# Pt (fcc): reaching a target maximum zone-centre vibration frequency by varying the share of Pt replaced by Au

Which share of Pt replaced by Au gives Pt (fcc) a maximum zone-centre vibration frequency of 186 cm⁻¹? A result within 2 cm⁻¹ counts as a hit. Runs are made with PBEsol in VASP. Only a fixed set of settings is available. These are 0, 25, 50, 75 and 100 %.

A first run at 0 % gives 194 cm⁻¹.

The first run was made at an extreme setting. Its result was too high. That leaves only the settings on one side. The next choice is 25 %, which gives 186 cm⁻¹. The value lies within the tolerance. We stop after two runs.